In this example, the question is at which biaxial strain in the (0001) plane the maximum zone-centre phonon frequency without LO shift of SiC (wurtzite) reaches 834.9 cm⁻¹, within 3.0 cm⁻¹. To answer it, we run calculations with PBEsol in Quantum ESPRESSO. Keep in mind that runs can only be done at the following settings: -1.5, 0, +1.5 and +3 %.

At 0 %, the first run comes out at 828.9 cm⁻¹.
Too low so far. One run is not enough to tell the direction, so the next calculation is at -1.5 %, giving 842.8 cm⁻¹.
Since -1.5 % and 0 % are neighbouring settings and their results lie on opposite sides of 834.9 cm⁻¹, there is nothing in between to try, and neither result is within the tolerance. The best we can report is 0 %, with 828.9 cm⁻¹. Linear interpolation between the two gives about -0.6 % as the point where the target would be reached.